### Screening crystals of three elements for a chosen volume per atom

I searched 12 crystals of three elements for one with a volume per atom of 15.6 Å³, allowing 0.5 Å³ either way. The volume per atom of each candidate came from a separate PET-OMat-S calculation in UPET 0.3.1. What we did know from the start is the mean atomic mass of each crystal:

<table>
<tr><th>candidate</th><th>structure</th><th>mean atomic mass (u)</th></tr>
<tr><td>In2CdSe4</td><td>spinel</td><td>94</td></tr>
<tr><td>FeNiP</td><td>Pm</td><td>49</td></tr>
<tr><td>ZnFe5O8</td><td>F-43m</td><td>34</td></tr>
<tr><td>CoNi3Ag4</td><td>R3m</td><td>83</td></tr>
<tr><td>GdFe2Ge2</td><td>I4/mmm</td><td>83</td></tr>
<tr><td>AlPtMo6</td><td>P-4m2</td><td>100</td></tr>
<tr><td>GaIn2N3</td><td>Pm</td><td>57</td></tr>
<tr><td>Fe2Ni5Pt</td><td>Pmmm</td><td>75</td></tr>
<tr><td>Fe6PtGe</td><td>P4/mmm</td><td>75</td></tr>
<tr><td>Fe2CoNi</td><td>I4/mmm</td><td>57</td></tr>
<tr><td>Si3SnO8</td><td>Immm</td><td>28</td></tr>
<tr><td>AgAu3Sn4</td><td>P2/m</td><td>147</td></tr>
</table>

Among crystals of three elements, a higher mean atomic mass has mostly gone with a larger volume per atom in earlier results. I used that to guide the choice.

I started with Fe2Ni5Pt, which gives 11.7 Å³.

Since the value falls short, the next candidate is AlPtMo6, whose mean atomic mass of 100 u is higher. The result is 15.5 Å³.

This is close enough to the target of 15.6 Å³, so the search ends here, after two runs.